### Elastic constant C12 across crystals of three elements and the search for a target value

The question here is which of 11 crystals of three elements has an elastic constant C12 of 50.7 GPa, within 2.0 GPa. The elastic constant C12 is calculated with PBEsol+D3 in SIESTA 5.4.2, one candidate at a time.

Here is the volume per atom of each candidate, as known from earlier calculations:

```
candidate	structure	volume per atom (Å³)
ZnCdSe2	P3m1	25.090
MgBe2N2	P-3m1	7.522
AlGa2As3	P3m1	22.744
As2Te2Se	R-3m	25.703
AlCuSe2	R-3m	21.403
ZnGeBr6	R3	26.586
Rb4HCl3	P4/mmm	33.688
LiInS2	R-3m	18.112
CdZnS2	P3m1	21.707
AlAgO2	R-3m	10.877
NaAgBr2	R-3m	23.779
```

The choice was guided by earlier results for crystals of three elements, where those with a larger volume per atom mostly had a lower elastic constant C12.

Starting with Rb4HCl3, the result was 17.0 GPa. The result lies below the target. The next candidate was CdZnS2, with a smaller volume per atom of 21.707 Å³, and it gave 61.9 GPa. The linear estimate from the last two results is a volume per atom of about 24.696 Å³. The remaining candidate nearest to that is ZnCdSe2, at 25.090 Å³, and it gave 52.0 GPa. Since that is close enough to 50.7 GPa, this crystal is the one the search was meant to find, and the search ends after three runs.